At which pressure does the change in volume per atom of SrO (CsCl type) reach −13.084 %, within 0.400 %? Calculations with r2SCANh in VASP 6.6.1 answer this. The available settings are limited to 5, 10, 15 and 20 GPa.

A first run at 15 GPa yields −10.631 %. This is too high, and one run does not show which way to go. A second run at 10 GPa gives −7.743 %. Taking the last two runs as a straight line, the target falls at about 19.2 GPa. The closest setting available, 20 GPa, yields −13.101 %. This is within the tolerance. The search is complete after three runs.